The aim is to find, among 11 films that contain gallium, a crystal whose ionisation energy is 4.902 eV to within 0.010 eV. Candidates are calculated one after another using PBE in the unnamed code.

Earlier calculations provide the mean nearest-neighbour distance for every candidate, as given in the following table.

```
candidate            crystal structure                    film  mean nearest-neighbour distance (Å)
GaCuO2(10-10)                 P6_3/mmc                   7.9 Å                               1.8899
Al4Ga6Bi5Sb5(11-20)                  –  9 Å, Bi at the surface                               2.6962
Al2Ga2Sb3As(11-20)                 R3m                  10.8 Å                               2.5987
AlGaInAs3(010)                    Imm2                   8.3 Å                               2.5032
ScAl3Ga2N6(010)                   C2/m                  13.4 Å                               2.0087
Ga2SiGeO7(010)                      Cm                   4.1 Å                               1.7850
Ga2AsN(11-20)                      R3m                   5.4 Å                               2.0637
Al2Ga2InSb5(11-20)                 R3m                   8.9 Å                               2.6987
Ga2InSbAs2(11-20)                 P3m1                   8.6 Å                               2.5380
Al2Ga3Sb5(11-20)                   R3m                   8.8 Å                               2.6789
GaIn2As2N(100)                    Imm2                   7.8 Å                               2.2037
```

Among films that contain gallium, a larger mean nearest-neighbour distance has in earlier results mostly gone together with a lower ionisation energy. The search makes use of this tendency.

Calculation begins with GaCuO2(10-10), which gives 5.024 eV.

The last value being too high, ScAl3Ga2N6(010) follows, with a larger mean nearest-neighbour distance of 2.0087 Å. It returns 4.898 eV.

Since the value is sufficiently close to the target of 4.902 eV, this is the crystal that was being looked for. The search required two runs.